This search looks for the biaxial strain in the (0001) plane that gives TaSe2 (CdI2 type) a Fermi velocity of 6.247 ×10⁵ m/s, within 0.050 ×10⁵ m/s. All runs use LDA in SIESTA 5.4.2. The available settings are -4.5, -3, -1.5 and 0 %. No others can be run.

At -3 %, the first calculation gives 6.555 ×10⁵ m/s. Above target. With one point the trend is unknown, so 0 % is tried next. Result: 5.735 ×10⁵ m/s.

A straight line through the last two runs reaches the target at about -1.9 %. The nearest available setting is -1.5 %. It gives 6.218 ×10⁵ m/s. Done. -1.5 %, with 6.218 ×10⁵ m/s. Total: three runs.